The pressure at which the lattice parameter c of Co7Pd6Pt (P4/mmm) reaches 25.314 Å, within 0.040 Å, is sought here by calculations with EAM in LAMMPS. The settings considered here are restricted to 0, 4, 8, 12 and 16 GPa.

The first run, at 0 GPa, yields 25.733 Å.

It is known that pressure usually shortens the lattice parameters. With the current value too high, the calculation was therefore repeated at 8 GPa, which yielded 25.338 Å.

The result is therefore sufficiently close to the target of 25.314 Å, and no further runs were needed.